Calculations with MACE-MPA-0+D3(BJ) in MACE 0.3.16 are used to find the pressure at which the lattice parameter a of CuAsBr4 (C2/m) equals 12.30 Å to within 0.02 Å. Within this work, runs are possible at 0, 0.5, 1 and 1.5 GPa and at no other settings.

A first run is made at 0.5 GPa and gives 12.43 Å. It is known that pressure usually shortens the lattice parameters. With the present value too high, the next run therefore uses 1.5 GPa, which yields 12.23 Å. According to a linear estimate from the last two runs, the target lies near 1.15 GPa. The closest available setting, 1 GPa, gives 12.31 Å. The tolerance is satisfied at this point, which concludes the search.